Target density of ZrTiPb2O6 (R3m) and the corresponding biaxial strain in the (0001) plane

A density of 7.551 g/cm³, within 0.010 g/cm³, was sought for ZrTiPb2O6 (R3m) by varying the biaxial strain in the (0001) plane. All runs were performed with CHGNet 0.3.0 in the chgnet package. Only the values -1.6, -0.8, 0, +0.8 and +1.6 % can be sampled in the calculations.

The first run, at -0.8 %, gave 7.724 g/cm³. Because stretching a crystal usually lowers its density, a value that is too high indicates on which side the next setting should lie. Accordingly, 0 % was tried, with a result of 7.656 g/cm³.

A linear estimate from the last two runs places the target near +1.24 %. The run was made at +1.6 %, the closest setting available, and gave 7.526 g/cm³. The results at 0 % and +1.6 % bracket the target. At +0.8 %, between them, 7.589 g/cm³ was obtained. The search ended without a suitable setting. The target of 7.551 g/cm³ lies between the results for the neighbouring settings +0.8 % and +1.6 %, but neither is within the tolerance. The closer of the two is +1.6 %, with 7.526 g/cm³, and a straight line between the two results reaches the target at about +1.28 %.

The calculations described above are collected in the table that follows, in the order in which they were made.

| strain (%) | density (g/cm³) |
|---|---|
| -0.8 | 7.724 |
| 0 | 7.656 |
| 1.6 | 7.526 |
| 0.8 | 7.589 |